The question was which of 13 films that contain germanium has an ionisation energy of 5.1 eV, within 0.1 eV. I calculated the ionisation energy one candidate at a time with PBEsol in GPAW 26.7.0. The table below collects the mean nearest-neighbour distance of the candidates from earlier calculations.

| candidate | crystal structure | film | mean nearest-neighbour distance (Å) |
|---|---|---|---|
| Al4GeO8(001) | C2/m | 15.1 Å | 1.7966 |
| MgGeN2(11-20) | P3m1 | 8.0 Å | 1.8673 |
| Sc2GeTe2Se2(100) | Imm2 | 5.6 Å | 2.6076 |
| Cu2GeSe3(100) | Imm2 | 4.0 Å | 2.3221 |
| Sc2GeTe4(100) | I-4m2 | 5.8 Å | 2.7563 |
| SiGeN2O(010) | Cc | 8.5 Å | 1.6949 |
| AlGeP(11-20) | P3m1 | 3.9 Å | 2.3277 |
| SiGeO4(001) | P2_1 | 14.0 Å | 1.6602 |
| Ge4Br(0001) | – | 13 Å, H-capped, Br at the surface | 2.4010 |
| Ge4Te2SeS(010) | Cm | 4.0 Å | 2.5615 |
| Ge4F(0001) | – | 13 Å, H-capped, F at the surface | 2.1747 |
| CdGeAs2(110) | I-42d | 6.3 Å | 2.4581 |
| Si2Ge2SnC(100) | Imm2 | 3.6 Å | 2.1348 |

The guide here was a trend from earlier results for films that contain germanium, in which a larger mean nearest-neighbour distance mostly comes with a lower ionisation energy. First up was Sc2GeTe4(100), with a result of 4.9 eV. To bring the value up, I chose Sc2GeTe2Se2(100), with a smaller mean nearest-neighbour distance of 2.6076 Å, and it gave 4.7 eV. Contrary to the rule of thumb, Sc2GeTe2Se2(100) ended up further from the target, so other things besides the mean nearest-neighbour distance matter too. With the result too low, CdGeAs2(110) came next because of its smaller mean nearest-neighbour distance (2.4581 Å). It gave 5.1 eV. That matches the target of 5.1 eV, so the search among the crystals ended here after three runs.